Calculations with PBEsol, carried out in VASP, are used to find the biaxial strain in the (0001) plane at which ScInN2 (P3m1) has a volume per atom of 14.89 Å³, to within 0.01 Å³. At settings other than -1, 0, +1 and +2 %, no runs could be done.

Starting at 0 %, one obtains 14.78 Å³. The current result is too low, and stretching a crystal usually gives it more volume. This fixes the side on which the next setting is chosen. At +2 % the calculation gives 14.89 Å³. This result is close enough to the target of 14.89 Å³, so the search stops here, after two runs in total.